Which of the crystals that contain aluminium has the volume per atom we need

We are looking among 11 crystals that contain aluminium for one with a volume per atom of 24.161 Å³, to within 0.900 Å³. Each candidate is calculated separately with SevenNet-0 in SevenNet.

The candidates and their known mean atomic mass are listed in the table below.

| candidate | structure | mean atomic mass (u) |
|---|---|---|
| AlIn2As3 | Cm | 80.2 |
| YAlGa2O6 | Cm | 35.1 |
| Mg3ScAl3In2O12 | Cm | 29.5 |
| AlGa3As3N | Pm | 59.4 |
| MnZnCrAl9 | P-6m2 | 34.6 |
| YAl3O6 | R3 | 26.6 |
| Al3Ag | P-3m1 | 47.2 |
| AlGaInSb3 | Cm | 96.1 |
| TiAl | Pmma | 37.4 |
| AlIn2Sb3 | I-4m2 | 103.7 |
| LuAl2BiO6 | R3 | 53.4 |

To pick candidates we lean on earlier results for crystals that contain aluminium: those with a higher mean atomic mass mostly have a larger volume per atom.

1. The first candidate is TiAl. Its volume per atom comes out as 16.291 Å³.
2. That is too low, so next we take a crystal with a higher mean atomic mass: AlGa3As3N, whose mean atomic mass is 59.4 u. It gives 20.201 Å³.
3. The linear estimate says a mean atomic mass of about 81.7 u. We pick AlIn2As3, whose mean atomic mass of 80.2 u is the closest available, and obtain 27.489 Å³.

No crystal was found in this search. The rule we followed, read together with the values calculated so far, puts the mean atomic mass of the wanted crystal between 59.4 u and 80.2 u. We have no untried candidate in that interval, so the search stops. Of everything computed, AlIn2As3 came nearest, with 27.489 Å³.